## Worked example: finding the pressure at which HfVSiC (R3m) reaches a chosen density

Here is a search problem. For HfVSiC (R3m), at which pressure does the density come to 8.88 g/cm³ within 0.04 g/cm³? The runs use PBEsol in VASP 6.6.1. Keep in mind that results can be obtained for 0, 5, 10 and 20 GPa only, so those are the settings we can check.

The first run, at 0 GPa, gives 8.43 g/cm³.

With the result too low, we use a piece of physics: pressure raises the density. That puts the next setting at 10 GPa, and the calculation gives 8.87 g/cm³.

The result falls within the tolerance, so the search is finished after two runs.